# Identification of a crystal with a specified density of states at the Fermi level among crystals that contain tellurium

Among 9 crystals that contain tellurium, a crystal with a density of states at the Fermi level of 0.36 states/eV per atom ± 0.02 states/eV per atom is sought. Candidates are calculated one after another using VASP at the PBE+D3(BJ) level. Earlier calculations provide the volume per atom for every candidate, as shown below.

```
candidate	structure	volume per atom (Å³)
Ti2TeSe3	P3m1	22.288
SiTe2	CdI2 type	26.351
NbWTe2S2	P3m1	21.181
TaMoTeSe3	P3m1	21.611
Ti2Te3Se	P3m1	24.795
PtTeS	P-6m2	20.578
GaTlTeS	R3m	27.927
PtTe2	CdI2 type	24.080
Sc4Te3Se3	Cm	23.479
```

The choice of candidates is guided by earlier results for crystals that contain tellurium, in which a larger volume per atom mostly goes with a lower density of states at the Fermi level.

TaMoTeSe3 was calculated first and yielded 0.85 states/eV per atom.

Since the value was above the target, SiTe2 was tried next, with a larger volume per atom of 26.351 Å³. The result was 0.50 states/eV per atom.

To bring the value down, the search moved to a larger volume per atom: GaTlTeS, with 27.927 Å³, gave 0.23 states/eV per atom.

After three runs, the search was concluded. According to the guiding rule and the values computed so far, a suitable crystal would be expected to have a volume per atom in the range from 26.351 Å³ to 27.927 Å³. None of the remaining candidates lies in this range. Of the crystals examined, GaTlTeS came closest, with 0.23 states/eV per atom.